### Finding the biaxial strain in the (111) plane that gives BAs (zinc blende) a target isotopically pure lattice thermal conductivity at 300 K

The goal is an isotopically pure lattice thermal conductivity at 300 K of 660.74 W/(m K), within 8.00 W/(m K), for BAs (zinc blende), and the setting we vary is the biaxial strain in the (111) plane. All runs use PET-OMAD-S in UPET 0.3.1. The calculations can only be carried out at -2.4, -1.2, 0, +1.2 and +2.4 %, so the answer has to come from among these settings.

The first run, at 0 %, gives 787.71 W/(m K). This is too high, and a single run does not tell us which way to go, so a second run is made at +2.4 %. It gives 819.31 W/(m K). That moved away from the target, so we turn around and try -1.2 %, which yields 700.65 W/(m K). A straight line through the last two runs reaches the target at about -2.4 %. The nearest available setting is -2.4 %, and it gives 658.00 W/(m K). The result is within the tolerance, which completes the search after four runs.

The runs discussed so far are summarised below, from first to last.

| strain (%) | lattice thermal conductivity at 300 K, single isotopes (W/(m K)) |
|---|---|
| 0 | 787.71 |
| 2.4 | 819.31 |
| -1.2 | 700.65 |
| -2.4 | 658.00 |